Here is a search problem. For ScSb (rock salt), at which share of Sb replaced by Bi does the mean nearest-neighbour distance come to 2.956 Å within 0.003 Å? The runs use PBEsol in VASP 6.6.1. For this exercise, a calculation can be done at 0, 25, 50, 75 and 100 %, but not in between or beyond these values.

We start at 0 %. The result is 2.905 Å. We began at one end of the range and got a value below the target. The search can only continue in one direction now. Trying 25 % gives 2.922 Å.

The last two runs define a straight line that meets the target at around 75 %. At 75 %, the closest setting, we get 2.955 Å. This is within the tolerance, so the search ends here.